The question is which biaxial strain in the (0001) plane gives GaInAsN (R3m) a mean nearest-neighbour distance of 2.2400 Å, allowing 0.0005 Å. It is settled by r2SCAN calculations in the unnamed plane-wave code. Of all possible settings, only -1.2, 0, +1.2 and +2.4 % are covered by calculations.

The search begins at 0 %, with a result of 2.2421 Å. Given that stretching a crystal usually moves its atoms apart, and that the present result is too high, the search continues with -1.2 %. The value there is 2.2399 Å. With that, the result lies within the tolerance, and the search stops after two runs.